At which biaxial strain in the (001) plane does the strain normal to the plane of NaTmO2 (I4_1/amd) come to -1.7 %, within 0.3 %? This is found out here by a series of calculations with PBE, carried out in VASP 6.6.1. It should be kept in mind that runs are possible at -3, -1.5, +1.5 and +3 % and at no other settings.

The first run is made at -1.5 %, and a value of 1.8 % is obtained.
A value that is too high has been obtained. As a crystal that is stretched in a plane usually gets thinner across it, the next run is made at +3 %. This run yields -2.8 %.
A linear estimate from the last two runs puts the target at about +1.9 %. Since the nearest setting that can be used is +1.5 %, the next run is made there. It gives -1.5 %.
The target is therefore met within the tolerance, and the search ends here after three runs.